Among 11 crystals of space group R3 that contain oxygen, we look for one with a density of 4.6 g/cm³, to within 0.1 g/cm³. Candidates are calculated one after another with r2SCAN+rVV10 in the unnamed plane-wave code. The following table gives the known mean atomic mass for every candidate.

| candidate | mean atomic mass (u) |
|---|---|
| MgZnSn2O6 | 42.31 |
| YAl3O6 | 26.58 |
| Li2BiAsO6 | 39.38 |
| Mg2CdHg3O6 | 71.57 |
| AlIn3O6 | 46.74 |
| Ni3SO6 | 30.41 |
| Cd2SiGeO6 | 42.15 |
| LaSc2GaO6 | 39.45 |
| LaScFeBiO6 | 54.47 |
| AlGa2InO6 | 37.72 |
| HfZn2SnO6 | 52.40 |

Guide for the search: in earlier results for crystals of space group R3 that contain oxygen, a higher mean atomic mass mostly came with a higher density.

1. For the first candidate, Ni3SO6, the result is 5.6 g/cm³.
2. Above the target: the next choice is YAl3O6, with a lower mean atomic mass of 26.58 u, giving 4.6 g/cm³.

The match is within the tolerance, so the search over crystals is complete.